The density of states near the Fermi level is calculated with PBEsol in GPAW for one candidate at a time, until one of 11 films with (0001) faces that contain aluminium gives 0.41 states/eV per atom within 0.05 states/eV per atom.

The table below lists the mean nearest-neighbour distance of every candidate, as obtained in earlier calculations.

| candidate | crystal structure | film | mean nearest-neighbour distance (Å) |
|---|---|---|---|
| Al2CoCu2(0001) | – | 10 Å, Co at the surface | 2.366 |
| AlGa2Pt2(0001) | – | 10 Å, Al at the surface | 2.566 |
| AlAg(0001) | – | 10 Å, Al at the surface | 2.805 |
| Sc3Al(0001) | P6_3/mmc | 9.9 Å | 2.988 |
| Na3Zr3Al2(0001) | – | 10 Å, Na at the surface | 2.960 |
| Zr3Hf3Al2(0001) | – | 10 Å, Hf at the surface | 2.969 |
| LuAl3(0001) | P6_3/mmc | 9.2 Å | 2.827 |
| Al2Cu2Ir(0001) | – | 10 Å, Ir at the surface | 2.421 |
| Al3Cu2(0001) | P-3m1 | 15.0 Å | 2.479 |
| Al(0001) | P6_3/mmc | 7.1 Å | 2.826 |
| YAl3(0001) | P6_3/mmc | 6.8 Å | 2.818 |

Among films with (0001) faces that contain aluminium, a larger mean nearest-neighbour distance has mostly been found together with a higher density of states near the Fermi level in earlier calculations, and the search is guided accordingly.

1. For YAl3(0001), the first candidate, the density of states near the Fermi level comes out as 0.47 states/eV per atom.
2. Too high. A smaller mean nearest-neighbour distance is chosen next, that of AlAg(0001) (2.805 Å), which yields 0.36 states/eV per atom.

With two runs made in total, this crystal is identified as the one sought.